**A search of films with (11-20) faces for a target surface energy**

We wish to identify which of 13 films with (11-20) faces comes within 0.1 J/m² of a surface energy of 0.7 J/m². Each candidate is calculated separately in VASP with PBEsol.

Earlier calculations have already given the mean nearest-neighbour distance of every candidate. These values are collected in the following table.

| candidate | crystal structure | film | mean nearest-neighbour distance (Å) |
|---|---|---|---|
| MgHgTeSe(11-20) | P3m1 | 6.7 Å | 2.6102 |
| BaSrO2(11-20) | P-6m2 | 3.6 Å | 2.4032 |
| CrAgS2(11-20) | R3m | 5.2 Å | 2.3146 |
| TiNbCN(11-20) | R3m | 9.2 Å | 2.0752 |
| SiC2(11-20) | P-3m1 | 8.7 Å | 1.6061 |
| InBP2(11-20) | R3m | 5.4 Å | 2.0720 |
| Y2MgC2(11-20) | P-6m2 | 7.5 Å | 2.2405 |
| Al3SbAs2(11-20) | P3m1 | 10.3 Å | 2.4811 |
| CdHgTeS(11-20) | R3m | 6.6 Å | 2.5643 |
| Cd2PI(11-20) | R3m | 8.7 Å | 2.5597 |
| Cd5SeS4(11-20) | R3m | 8.3 Å | 2.4862 |
| AlGaIn3As5(11-20) | R3m | 4.2 Å | 2.4830 |
| Cd2SnPb2S5(11-20) | R3m | 6.0 Å | 2.5589 |

For films with (11-20) faces, earlier results suggest a simple rule: where the mean nearest-neighbour distance is larger, the surface energy is mostly lower. We let this rule guide the search. We begin with Cd2SnPb2S5(11-20). Its surface energy comes out as 0.5 J/m². We are below the target, so we look for a smaller mean nearest-neighbour distance. The choice falls on Cd5SeS4(11-20), with 2.4862 Å, which gives 0.4 J/m². Against our expectation, Cd5SeS4(11-20) takes us further from the target. Evidently the mean nearest-neighbour distance does not determine the result on its own. Since the value is too low, the next candidate should have a smaller mean nearest-neighbour distance. We take BaSrO2(11-20) (2.4032 Å) and find 0.5 J/m². From a straight line through the last two results we estimate a mean nearest-neighbour distance of about 2.2372 Å. The best match among the remaining crystals is Y2MgC2(11-20) (2.2405 Å), for which we find 1.3 J/m². Assuming a straight line through the two most recent points, the target should correspond to a mean nearest-neighbour distance of about 2.3625 Å. We therefore calculate CrAgS2(11-20), whose mean nearest-neighbour distance of 2.3146 Å is closest, and obtain 0.8 J/m². This is the crystal we were looking for, and the search ends here after five runs.